## Finding a crystal with the wanted transverse speed of sound among crystals that contain gallium

The aim is to find, among 11 crystals that contain gallium, one whose transverse speed of sound is 2.054 km/s to within 0.080 km/s. Each candidate is calculated in turn with MACE-MPA-0, using MACE 0.3.16. From earlier calculations, the mean nearest-neighbour distance is already known for every candidate:

```json
[
  {"candidate": "AlGaB2N4 (P-42m)", "mean nearest-neighbour distance (Å)": 1.7075},
  {"candidate": "Ga4CdSnO8 (F-43m)", "mean nearest-neighbour distance (Å)": 2.0747},
  {"candidate": "Al3Ga4InO12 (R3)", "mean nearest-neighbour distance (Å)": 1.9209},
  {"candidate": "AlGa3InAs4N (Cm)", "mean nearest-neighbour distance (Å)": 2.3066},
  {"candidate": "Ga2InB2P5 (I-4m2)", "mean nearest-neighbour distance (Å)": 2.1965},
  {"candidate": "Ga2CuAgO4 (P-6m2)", "mean nearest-neighbour distance (Å)": 1.9768},
  {"candidate": "AlGa3S6 (R3)", "mean nearest-neighbour distance (Å)": 2.4004},
  {"candidate": "Ga3In2Sb5 (Imm2)", "mean nearest-neighbour distance (Å)": 2.7181},
  {"candidate": "Ga3CuP2S2 (P-4m2)", "mean nearest-neighbour distance (Å)": 2.3465},
  {"candidate": "ScHf3Al2Ga2 (C2/m)", "mean nearest-neighbour distance (Å)": 2.9513},
  {"candidate": "ScTaGa2Ni2 (Pmc2_1)", "mean nearest-neighbour distance (Å)": 2.5083}
]
```

Earlier results for crystals that contain gallium show that those with a larger mean nearest-neighbour distance mostly have a lower transverse speed of sound, which helps choose where to look next. The first candidate is Ga2InB2P5, and its transverse speed of sound comes out as 3.016 km/s. The value lies above the target, and ScTaGa2Ni2, whose mean nearest-neighbour distance of 2.5083 Å is larger, is tried next. The result is 2.295 km/s. A linear estimate based on the last two results gives a mean nearest-neighbour distance of roughly 2.6125 Å. Among those left, Ga3In2Sb5 is closest at 2.7181 Å. Its result is 2.025 km/s. So this is the one, and no further candidates need checking.